Target: a band gap of 1.334 eV for C4S3Cl4 (P-1), within 0.020 eV. Variable: pressure. Method: LDA in CP2K. Structural relaxation was done in advance, with r2SCAN+D3(BJ). For this search, runs are limited to 0, 1.5, 3 and 4.5 GPa.

The first run, at 0 GPa, gives 1.476 eV. The first run used the outermost setting and gave a value that is too high. Only settings on one side remain, so the next run uses 1.5 GPa. It gives 1.329 eV. The value is within the tolerance. The search ends.